The share of Al replaced by Sn at which Al5GaN6 (Cm) reaches a given lattice parameter b

At what share of Al replaced by Sn does the lattice parameter b of Al5GaN6 (Cm) come to 3.1367 Å, within 0.0010 Å? This is answered by calculations with LDA, carried out in VASP 6.6.1. The settings covered by the runs are 0, 6.67, 10 and 20 %. No other settings can be checked with this data.

The first setting tried is 20 %, and the result is 3.1387 Å. The first run used a setting at one end of the available range, and its value came out too high. Only settings on one side of it remain, so the next run uses 6.67 %. It gives 3.1245 Å.

With the target somewhere between the results at 6.67 % and 20 %, the next setting is 10 %, and the result is 3.1330 Å. Between the neighbouring settings 10 % and 20 %, the result passes through the target of 3.1367 Å. Neither of the two results is within the tolerance, however, so no setting is accepted. The closest result comes from 20 % and is 3.1387 Å. A linear estimate places the target at about 16.5 %.

Below, the runs described in this section are gathered in one table, kept in the order in which they were made.

```
share replaced (%),b (Å)
20,3.1387
6.67,3.1245
10,3.1330
```